For TaV2MoSe6 (R3), I searched for the biaxial strain in the (0001) plane that brings the density to 6.878 g/cm³ ± 0.006 g/cm³. All runs used SevenNet-0 in SevenNet. The available settings are limited to 0, +0.75, +1.5 and +2.25 %, and I have no runs at any other value.

At +0.75 %, the first result was 6.913 g/cm³. The last value was too high. Because stretching a crystal usually lowers its density, I chose +1.5 % for the next run, and it gave 6.875 g/cm³.

At +1.5 % I obtained 6.875 g/cm³, which meets the target. In total I needed two runs. The exact target of 6.878 g/cm³ corresponds to roughly +1.441 %, interpolated between the runs.